We look for a crystal among 11 crystals that contain zinc whose density is 4.9 g/cm³, to within 0.1 g/cm³. Candidates are calculated one by one with PBE+D3(BJ) in CP2K.

The following table lists the known mean atomic mass of each candidate.

| candidate | structure | mean atomic mass (u) |
|---|---|---|
| ZnS | P6_422 | 49 |
| ZnHgTeSe | P3m1 | 118 |
| ZnPbTe2 | P-6m2 | 132 |
| Zn6Cd2Te2SeS5 | Cmm2 | 69 |
| ZnInAs | half-Heusler | 85 |
| ZnAg | CsCl type | 87 |
| ZnS | zinc blende | 49 |
| ZnGeN2 | R3m | 42 |
| MgZn2CdS4 | Cm | 49 |
| Zn2TeSe | Cm | 84 |
| MgZn3Cd3Se7 | R3m | 79 |

Earlier results for crystals that contain zinc show that those with a higher mean atomic mass mostly have a higher density. This guides the choice of the next candidate.

The search begins with ZnInAs, and the result is 6.0 g/cm³.

Since the result exceeds the target, the next choice is Zn6Cd2Te2SeS5, whose mean atomic mass of 69 u is lower. It yields 4.9 g/cm³.

That matches the target of 4.9 g/cm³, so this crystal is the one sought.